The question is which pressure brings the minimum optical phonon frequency of HgCdTe2 (P3m1) to 21.11 cm⁻¹ within 0.50 cm⁻¹. It is answered by runs with PBEsol in GPAW. Results can be obtained at 0, 1, 2 and 4 GPa only.

The first run, at 0 GPa, gives 23.44 cm⁻¹. At the extreme setting of the first run, the value is too high. This leaves settings on one side only. The search moves to 2 GPa. It gives 18.90 cm⁻¹.

Joined by a straight line, the last two runs reach the target at about 1.0 GPa. So the next run is at 1 GPa, the nearest setting available. It gives 21.32 cm⁻¹. The result is close enough to the target. No further runs are needed.